**Controlling the electron affinity of SnBiSbTe4 (single layer) with the biaxial strain in its plane**

The task is to find the biaxial strain in its plane that gives SnBiSbTe4 (single layer) an electron affinity of 4.183 eV within 0.020 eV. Each run is a PBEsol calculation in GPAW 26.7.0. The set of possible settings is fixed: -1, 0, +1 and +2 %.

A first calculation at +1 % returns 4.498 eV. The result lies above the target, so a second point is needed to find the direction. At 0 % the value is 4.349 eV.

Drawing a straight line through the last two results gives roughly -1.1 %. The next run is at -1 %, the nearest available setting, and gives 4.193 eV. That result is within the tolerance of the target, which ends the search.